# Finding the biaxial strain in the (001) plane that gives AlRu (CsCl type) a wanted minimum optical phonon frequency

The question is which biaxial strain in the (001) plane gives AlRu (CsCl type) a minimum optical phonon frequency of 261 cm⁻¹, allowing a deviation of 2 cm⁻¹. I answer it with MACE, at the MACE-MPA-0 level. Only the settings -2, -1, +1 and +2 % are open to calculation.

A first calculation at −1 % yields 296 cm⁻¹. Too high. To find the direction I need a second point, and at −2 % I obtain 303 cm⁻¹. That moved away from the target. I go to the other side, to +1 %, and get 275 cm⁻¹. A linear estimate from the last two runs puts the target near +2.5 %. I run at +2 %, the closest available setting, and get 262 cm⁻¹. With this value inside the tolerance, the search is complete after four runs.